Using MACE with MACE-MPA-0, we screen 10 crystals that contain tellurium one by one for a mean nearest-neighbour distance of 3.2712 Å within 0.0300 Å. For guidance, the mean atomic mass of each candidate is listed:

| candidate | structure | mean atomic mass (u) |
|---|---|---|
| Mg2Pb4TeSe4S | Amm2 | 112.7 |
| Zn2TeSe | P3m1 | 84.3 |
| AlGaCu2Te2Se2 | C2 | 79.6 |
| Mg5HgTe5S | Cm | 82.7 |
| Ba3SrTe4 | Pm-3m | 126.3 |
| PbTe | rock salt | 167.4 |
| Pb8Te6SeS | P-1 | 158.4 |
| Cd5Te4S | R3m | 110.5 |
| Sn2TeS | Pm | 99.3 |
| Mg2Cd3HgTe6 | Cm | 112.7 |

For crystals that contain tellurium, earlier results link a higher mean atomic mass mostly to a larger mean nearest-neighbour distance. This guides the selection.

The first candidate, AlGaCu2Te2Se2, gives 2.5000 Å. To raise the result, the next candidate has a higher mean atomic mass: Pb8Te6SeS at 158.4 u, yielding 3.1636 Å. The result falls short of the target. Next is PbTe, with a higher mean atomic mass of 167.4 u, which yields 3.2826 Å. This crystal meets the target of 3.2712 Å, ending the search after three runs.